This search looks for the uniaxial strain along z giving GaAs (zinc blende) an energy above the undeformed crystal of 5.2 meV/atom, with a tolerance of 0.4 meV/atom. Each run is an r2SCAN calculation in the unnamed plane-wave code. Worth bearing in mind that runs are limited to -3, -2.5, -2, -1.5, -1 and -0.5 %.

A first calculation at -3 % comes out at 7.7 meV/atom.

Because the energy rises as the crystal is deformed further, and the current value is too high, -2.5 % is the setting to try next. It gives 5.3 meV/atom.

That is near enough to 5.2 meV/atom. Search finished after two runs.